We wish to identify which of 12 crystals of space group P3m1 comes within 0.10 eV/atom of a cohesive energy of 6.02 eV/atom. Each candidate is calculated separately in the unnamed code with VASP 6.6.1 with AFQMC. These calculations start from crystal structures that had been relaxed with r2SCAN.

Before we begin, we collect the known values of mean atomic mass for all candidates in a table.

```
candidate  mean atomic mass (u)
GaAgO2                       52
AlInAsP                      62
LiAlTe2                      72
AlAgS2                       50
AlInSbAs                     85
AlAgO2                       42
AlAgSe2                      73
GaAlN2                       31
AgGaS2                       60
Si4GeC5                      25
LiInTe2                      94
Si4SnC5                      29
```

Earlier results for crystals of space group P3m1 show that those with a higher mean atomic mass mostly have a lower cohesive energy. We use this trend to guide our choice.

1. A first calculation is made for GaAgO2. The result is 4.20 eV/atom.
2. We are below the target, so we look for a lower mean atomic mass. The choice falls on Si4GeC5, with 25 u, which gives 6.27 eV/atom.
3. A linear estimate from the last two results suggests a mean atomic mass of roughly 28 u. Among those left, Si4SnC5 is the nearest, at 29 u. Its result is 6.05 eV/atom.

This crystal therefore meets the target of 6.02 eV/atom, and the search is complete. It took three runs.